Runs with SevenNet-0 in SevenNet are used to find the biaxial strain in the (001) plane that brings the volume per atom of In3BiAsP (Pm) to 31.6 Å³, within 0.1 Å³. The choice is limited to -1.6, -0.8, 0, +0.8 and +1.6 %, since runs are possible only there.

Starting at 0 %, the value is 31.8 Å³.

The value so far is too high. Since stretching a crystal usually gives it more volume, the next setting is -0.8 %, which gives 31.5 Å³.

The target is reached at -0.8 %, where the value is 31.5 Å³.